# Search for the pressure at which SrCaSn2O6 (P4/mmm) reaches a target mean nearest-neighbour distance

Runs with MACE-MPA-0 in MACE 0.3.16 determine at which pressure the mean nearest-neighbour distance of SrCaSn2O6 (P4/mmm) comes to 2.1938 Å, within 0.0010 Å. Calculations can be run at 0, 1.5, 3 and 6 GPa only.

First run at 6 GPa: 2.1809 Å. So far the result is too low, and because pressure usually brings the atoms closer together, the search moves to 3 GPa: 2.1938 Å. This meets the target within the tolerance. The search ends after two runs.